Volume per atom of Cu2SiS3 (Cmc2_1) against strain along [100] under uniaxial stress, aiming for a target value

Runs with PBEsol in the unnamed code are used to pin down the strain along [100] under uniaxial stress at which the volume per atom of Cu2SiS3 (Cmc2_1) equals 16.96 Å³, to within 0.01 Å³. Only -2, -1, 0, +1 and +2 % are on offer as run settings.

We begin at 0 %, which gives 17.06 Å³.

Current result too high. Physically, stretching a crystal usually gives it more volume. That points towards -2 %, which returns 16.92 Å³.

On a straight line through the last two results, the target would lie at about -1.4 %. The nearest setting to hand is -1 %. It gives 16.99 Å³.

Closing this one unmatched. -1 % is the closest result (16.99 Å³), but like its neighbour it sits outside the tolerance. Since 16.96 Å³ lies between the results for -2 % and -1 %, a straight-line estimate puts it at about -1.4 %.